At which pressure does the density of La2O3 (P-3m1) reach 7.085 g/cm³, within 0.020 g/cm³? Calculations with vdW-DF-C09 in SIESTA answer this. We can run at 0, 3, 6 and 9 GPa and at no other setting.

At 0 GPa, the starting value is 6.753 g/cm³. The current value is too low. Pressure raises the density, so 6 GPa is the next choice, and it gives 7.074 g/cm³. The result is within tolerance, which ends the search after two runs.